## Data for crystals of space group P6/mmm: locating a given density

A density of 17.568 g/cm³, to within 0.600 g/cm³, is sought among 10 crystals of space group P6/mmm. Each candidate in turn is calculated with BLYP in the unnamed code. For every candidate, the mean atomic mass is known in advance:

```
candidate	mean atomic mass (u)
Sc	45
MgB2	15
Sr	88
Nb	93
B	11
Pt	195
Si	28
Mn	55
Lu	175
W	184
```

Among crystals of space group P6/mmm, a higher mean atomic mass has mostly gone with a higher density in earlier results, and the choice of candidates is guided by this. For B, the first candidate, the density comes out at 2.575 g/cm³. That falls short, so the next candidate is W, with a higher mean atomic mass of 184 u. The calculation gives 17.799 g/cm³. The search therefore ends here, after two runs, with this crystal as the answer.